One at a time, 9 crystals that contain carbon are calculated with PBE in CP2K 2026.2 until one gives a density of 7.37 g/cm³ within 0.30 g/cm³.

The mean atomic mass of each candidate is already known and listed below.

```
candidate   structure  mean atomic mass (u)
Ni2W2CS        Pmn2_1                  88.2
Ge5C             P3m1                  62.5
Ta2NbC3         P-3m1                  81.8
Si6Ge3C            Cm                  39.8
TaNb3C4          C2/m                  63.5
Si5Ge3SnC3         Cm                  42.8
Nb4ZnPbC2       P-6m2                  83.5
ZrHf2C2N        P-3m1                  81.0
TaC            P6_3mc                  96.5
```

Earlier results for crystals that contain carbon indicate that those with a higher mean atomic mass mostly have a higher density, which is used to guide the search.

Starting with Si6Ge3C yields 3.45 g/cm³.

Since the value is too low, Ge5C is tried next, having a higher mean atomic mass of 62.5 u. It yields 5.17 g/cm³.

The linear estimate for mean atomic mass is about 91.5 u. Of the remaining candidates, Ni2W2CS (88.2 u) is nearest and returns 12.10 g/cm³.

Next is TaNb3C4, whose mean atomic mass of 63.5 u is lower. Its result is 9.42 g/cm³.

Combining the completed calculations with the search criterion places the mean atomic mass of the sought crystal between 62.5 u and 63.5 u. None of the untested candidates lies within this window. Among the crystals computed so far, TaNb3C4 came closest, with 9.42 g/cm³.